Screening crystals of space group I-42d that contain tellurium for a target band gap

Goal: among 13 crystals of space group I-42d that contain tellurium, find one with a band gap of 1.2 eV within 0.1 eV. Each candidate is calculated in turn with HSE06 using the unnamed code.

Already known for every candidate is its mean atomic mass, given here.

| candidate | mean atomic mass (u) |
|---|---|
| Lu2GeTe | 138 |
| ZnBeTe2 | 82 |
| AlAuTe2 | 120 |
| YCuTe2 | 102 |
| AlAgTe2 | 98 |
| GaAgTe2 | 108 |
| AgInTe2 | 119 |
| LiAlTe2 | 72 |
| AlCuTe2 | 86 |
| Lu2SnTe | 149 |
| Ga2GeTe | 85 |
| In2GeTe | 107 |
| HgZnTe2 | 130 |

Among crystals of space group I-42d that contain tellurium, earlier results show that a higher mean atomic mass mostly goes with a smaller band gap, and the choice follows this. Starting with ZnBeTe2 gives 2.8 eV. Too high. Turning to a higher mean atomic mass, the next candidate is AlAuTe2 (120 u), which gives 1.2 eV. This is the crystal that was looked for. It meets 1.2 eV, and the search needed two runs.